Finding the pressure that gives KLaO2 (R-3m) the right mean nearest-neighbour distance

Calculations with LDA in CP2K are used to track down the pressure at which the mean nearest-neighbour distance of KLaO2 (R-3m) comes to 2.486 Å, allowing a margin of 0.003 Å. Runs are available at 0, 2.5, 5 and 7.5 GPa and at no other settings.

The search begins at 0 GPa, where the result is 2.525 Å.

So far the result is too high. Physics offers a guide here: pressure usually brings the atoms closer together. Following that hint, the next run uses 5 GPa and yields 2.486 Å.

That falls inside the tolerance, which brings the search to a close.